The task was to find the biaxial strain in the (001) plane that brought the minimum direct gap of Sr2SiCN4 (C2/m) to 1.551 eV, within 0.010 eV. Calculations were done with PBEsol in VASP. The search was limited to the settings for which runs were possible, namely -2.4, -1.6, -0.8 and 0 %.

A first run at 0 % gave 1.649 eV.

With the first run at one end of the range and its value too high, the remaining settings all lay on one side. We ran -1.6 % next and obtained 1.452 eV.

Following a straight line through the previous two runs to about -0.80 %, we ran at the nearest setting, -0.8 %, and obtained 1.557 eV.

This met the target of 1.551 eV within the tolerance after three runs in total.